The aim is a crystal with a Young's modulus of 48.90 GPa, within 2.00 GPa, chosen from 10 crystals that contain tellurium. Candidates are calculated one by one with Stillinger-Weber in LAMMPS.

From earlier calculations I already know the volume per atom of each candidate:

| candidate | volume per atom (Å³) |
|---|---|
| ZnCd3Te2SeS (Pmm2) | 28.55 |
| Zn6Te4SeS (C222) | 25.99 |
| CdHg2Te3 (Imm2) | 33.79 |
| Zn4TeSe3 (P3m1) | 24.29 |
| CdTe (P6_422) | 32.06 |
| Zn3CdHgTe5 (Cm) | 30.45 |
| Hg3TeS2 (I-4m2) | 27.66 |
| Zn4Te3Se (P3m1) | 26.92 |
| Zn8Te4Se3S (I-4m2) | 25.27 |
| Zn4TeS3 (P3m1) | 22.19 |

Earlier results tell me that, for crystals that contain tellurium, the Young's modulus mostly goes down when the volume per atom goes up. This guides which candidate I try next.

1. I start with ZnCd3Te2SeS, whose Young's modulus comes out at 68.46 GPa.
2. The result is too high. The next candidate should have a larger volume per atom, so I take CdTe, with 32.06 Å³, and obtain 24.19 GPa.
3. Drawing a straight line through the two latest points, I expect the target at a volume per atom of about 30.10 Å³. I take Zn3CdHgTe5, at 30.45 Å³, the nearest one left, and obtain 49.85 GPa.

This is close enough to the target of 48.90 GPa, so I stop here with this crystal after three runs.